### Locating the target transverse speed of sound in a screen of crystals that contain sulfur

Which of 16 crystals that contain sulfur has a transverse speed of sound of 1.758 km/s, within 0.060 km/s? We calculate the transverse speed of sound for one candidate at a time, with PET-MAD-S 1.6 in UPET 0.3.1.

Earlier calculations give the following volume per atom for the candidates:

```
candidate	structure	volume per atom (Å³)
CdHg3SeS3	Amm2	26.820
AlWS4	C2/m	18.862
TlCuSeS	Pmm2	23.883
Ge2PbS3	P-3m1	22.220
Be6TeS5	Cm	15.573
TlAgS2	I-42d	25.673
Mg3CdTe2SeS	Pmm2	29.242
TiWMoSnS8	P-1	20.505
Pb2SeS	C2/m	28.120
ScAgS2	I-42d	24.194
Ti3PtS8	R-3m	19.684
Pb5Te4S	I4/mmm	33.502
NaGaS2	I-42d	22.766
Ge3TeSeS	Cm	24.556
Mg3Zn6Cd3Se11S	P31m	24.824
Mg3Pb5SeS7	R3m	23.533
```

The choice is guided by earlier results for crystals that contain sulfur: there, a larger volume per atom mostly means a lower transverse speed of sound. The first candidate is AlWS4, with a transverse speed of sound of 2.962 km/s. The result is above the target, so the next candidate has a larger volume per atom. TlAgS2, at 25.673 Å³, gives 1.439 km/s. A linear estimate from the last two results places the target near a volume per atom of 24.246 Å³. The closest remaining candidate is ScAgS2, at 24.194 Å³, which gives 1.409 km/s. ScAgS2 breaks the rule of thumb, moving the result away from the target. So volume per atom is not all that counts, and the search goes on. Since the value is too low, we pick Ge2PbS3, whose volume per atom is smaller at 22.220 Å³. The result is 2.549 km/s. Linear estimate from the last two results: volume per atom about 23.590 Å³. Nearest remaining: Mg3Pb5SeS7, with 23.533 Å³, giving 2.296 km/s. Too high. We move to a larger volume per atom and take TlCuSeS (23.883 Å³), which gives 1.728 km/s. This is the crystal that was looked for, and the search ends.